Let's find the biaxial strain in the (0001) plane at which the volume per atom of WN (WC type) hits 10.09 Å³, within 0.02 Å³. We use Quantum ESPRESSO with PBEsol for each run. The list of possible settings is short: -1, 0, +1 and +2 %. Nothing outside that list can be run.

We begin at +2 %, which gives 10.34 Å³. Here the physics tells us where to go: stretching a crystal usually gives it more volume. Our value is too high, so we step to +1 % and get 10.22 Å³.

From the last two runs, a linear estimate says about -0.1 %. We go to 0 %, as close as we can get, and the result is 10.09 Å³. Close enough, so no further runs are needed.

To keep track, this is the full list of runs, in the order they were done.

```
strain (%)	volume per atom (Å³)
2	10.34
1	10.22
0	10.09
```